We searched for the share of Ni replaced by Co that brings the lattice parameter a of NiH (rock salt) to 3.655 Å within 0.001 Å, calculating each setting with PBEsol in VASP 6.6.1. The available runs are restricted to 0, 25, 50, 75 and 100 %, and intermediate settings were not computed.

Starting at 25 %, we obtain 3.664 Å. This is too high, and since one run does not show which way to go, we made a second run at 75 %, which gives 3.655 Å. That is close enough to the target, 3.655 Å, and the search stops here after two runs.